Which of 11 crystals of four elements had a volume per atom of 13.534 Å³, to within 0.600 Å³, was determined by calculating one candidate at a time with r2SCAN in VASP.

The table below gave the known mean atomic mass of each candidate.

| candidate | mean atomic mass (u) |
|---|---|
| InCuAgSn (Pmn2_1) | 101.2 |
| La2TiPbO6 (P4/mmm) | 62.9 |
| Na3SeO4F (I4/mcm) | 25.7 |
| NaCdBO3 (C2/c) | 32.4 |
| Cd2Hg2SeS3 (P3m1) | 100.1 |
| Hf2V2CN3 (C2/m) | 64.1 |
| Al3Ga2InTe6 (Cm) | 91.7 |
| ZnCdPbSe3 (P3m1) | 103.7 |
| NaScSe2O6 (Pnma) | 32.2 |
| Re3WTe4S4 (R3m) | 115.1 |
| NaZr2BiO6 (P4mm) | 51.0 |

The choice of candidates followed earlier results for crystals of four elements, in which a higher mean atomic mass mostly came with a larger volume per atom.

1. The first candidate was ZnCdPbSe3, with a volume per atom of 29.699 Å³.
2. A result that high called for a lower mean atomic mass. The next candidate, Na3SeO4F, with a mean atomic mass of 25.7 u, gave 12.664 Å³.
3. A linear estimate from the last two results placed the target near a mean atomic mass of 29.7 u. The closest remaining candidate was NaScSe2O6, at 32.2 u, which gave 14.335 Å³.

The search was stopped at this point. Judged by the results and by the rule behind the search, the crystal sought should have had a mean atomic mass from 25.7 u to 32.2 u. None of the untried candidates lay within these bounds. The closest value recorded, 14.335 Å³, belonged to NaScSe2O6.